Finding the share of Pt replaced by Ir at which the lattice parameter a of Ni3Pd2Pt3Si4 (Pm) is 5.807 Å, within 0.020 Å, took several PBE calculations in the unnamed code, which I describe below. Bear in mind that the calculations can be set up at 0, 33.3, 66.7 and 100 % and at no other settings.

I started at 66.7 % and got 5.881 Å. It was too high, and without a second point I had no idea which way to go, so I ran 33.3 % as well, giving 5.991 Å. From a linear estimate based on the last two runs, the target should lie near 89 %, so I went to the nearest available setting, 100 %, and got 5.804 Å. Since this lies within the tolerance, the search was complete after three runs.

Below is the full list of those runs, kept in the order in which they were made.

| share replaced (%) | a (Å) |
|---|---|
| 66.7 | 5.881 |
| 33.3 | 5.991 |
| 100 | 5.804 |